**Selecting from crystals of three elements by maximum zone-centre phonon frequency without LO shift**

Calculations with SevenNet-l3i5 in SevenNet were run on 10 crystals of three elements, one at a time, to find one whose maximum zone-centre phonon frequency without LO shift reached 239.93 cm⁻¹ within 10.00 cm⁻¹.

Values of volume per atom from earlier calculations, one per candidate:

| candidate | structure | volume per atom (Å³) |
|---|---|---|
| NaBiS2 | R-3m | 24.42 |
| SiGe3C2 | P6_3/mmc | 13.23 |
| AlAgO2 | P6_3/mmc | 11.41 |
| Cd2SnO4 | Pbam | 13.31 |
| Fe8Co7Pt | P4/mmm | 11.16 |
| CrAuO2 | R-3m | 12.68 |
| FePd3B2 | Fmm2 | 11.37 |
| VCu2Ge | P4/mmm | 13.10 |
| Y6Al2N | Fm-3m | 24.27 |
| Ga2AsP | R3m | 22.13 |

The next candidate was chosen using earlier results for crystals of three elements, in which a larger volume per atom mostly came with a lower maximum zone-centre phonon frequency without LO shift.

1. A first calculation on Y6Al2N gave a maximum zone-centre phonon frequency without LO shift of 351.97 cm⁻¹.
2. Too high, so a crystal with a larger volume per atom was taken next: NaBiS2 (volume per atom 24.42 Å³). It gave 234.45 cm⁻¹.

Its result lay within the tolerance, so this was the crystal looked for. The search ended after two runs.